The task is to find, among 14 crystals of space group P6_3mc, a crystal whose density is 9.150 g/cm³ to within 0.200 g/cm³. Candidates are computed one by one with TPSS in VASP 6.6.1. As a guide, the following table lists the mean atomic mass of each candidate, which is known beforehand.

| candidate | mean atomic mass (u) |
|---|---|
| LiRuN | 40.67 |
| KGeSb | 77.83 |
| HfSi2C3 | 45.12 |
| KSnSb | 93.19 |
| MgS | 28.18 |
| Si3GeC2 | 30.15 |
| ZrSiC2 | 35.83 |
| MoN | 54.98 |
| ScAuGe | 104.85 |
| TiSi2C3 | 23.34 |
| SiC | 20.05 |
| SiSn | 73.40 |
| NbSiC2 | 36.25 |
| MgO | 20.15 |

For crystals of space group P6_3mc, previous results suggest that the density is mostly higher where the mean atomic mass is higher. The choice is guided by this.

The first candidate is SiSn, with a density of 4.428 g/cm³.

Since this falls short, we choose a candidate with a higher mean atomic mass, namely ScAuGe (104.85 u). Its result is 9.343 g/cm³.

So this crystal is the answer, matching 9.150 g/cm³ closely enough.